A search for a target volume per atom of CsAgO (I4/mmm) by adjusting the pressure

For CsAgO (I4/mmm), the pressure is varied until the volume per atom reaches 23.2 Å³ within 0.2 Å³, with each run calculated by PBEsol in VASP 6.6.1. The choice is limited to 0, 2, 4 and 6 GPa, because runs were possible only at these settings.

We start at 0 GPa, which gives 26.3 Å³. Up to this point the value was too high. It is known that pressure lowers the volume per atom, so the search moved to 4 GPa and obtained 23.1 Å³. This meets the target within the tolerance, which ended the search. Exactly 23.2 Å³ would lie at about 3.88 GPa, based on interpolation between the runs.